This search looks for the biaxial strain in the (010) plane at which the in-plane stress of CrNiPdPt (P2/m) comes to -2.7 GPa, within 0.6 GPa. Each run uses PBEsol in VASP. Only the values -1.6, -0.8, +0.8 and +1.6 % can be sampled in the calculations.

We start at -1.6 %. The result is -6.1 GPa.

The last value was too low. It is known that more stretching needs more tensile stress. This points to -0.8 % as the next setting. The run gave -3.1 GPa. The value is within the tolerance. No further runs are needed. The search took two runs.